The task is to find the share of Pb replaced by Sn at which La4Pb3 (I-43d) has a formation energy of −0.73 eV/atom, within 0.01 eV/atom. For this, calculations are made with WC in SIESTA. Runs are restricted to a fixed set of settings, namely 0, 16.7, 66.7, 83.3 and 100 %.

To begin with, a calculation is made at 100 %. It gives −0.79 eV/atom. The first run was made at an end of the range, and the value obtained was too low. Only the settings on one side therefore remain, so 83.3 % is tried next. It gives −0.76 eV/atom. The next setting is found with a straight line through the last two runs, which meets the target at about 67 %. At 66.7 %, the nearest setting available, a value of −0.73 eV/atom is obtained. The difference from the target, −0.73 eV/atom, is now within the tolerance, so the search can be ended.